### Finding the right biaxial strain in the (001) plane for the band gap of Na2CO3 (C2/m)

We looked for the biaxial strain in the (001) plane that brings the band gap of Na2CO3 (C2/m) to 4.761 eV, with a tolerance of 0.005 eV, using r2SCAN in the unnamed code. The calculations could be done at -1.5, 0, +1.5 and +3 % only.

The run at 0 % comes out at 4.836 eV.

This is higher than we want, and we need a second point to see which way to go. At −1.5 % we get 4.851 eV.

This moved away from the target, so the next run is on the other side, at +1.5 %: 4.805 eV.

The last step went the right way but not far enough, so we went on to +3 %. It gives 4.758 eV.

That lies within the tolerance of the target, so no more runs are needed.

If we interpolate between our runs, the value would be exactly 4.761 eV at roughly +2.90 %.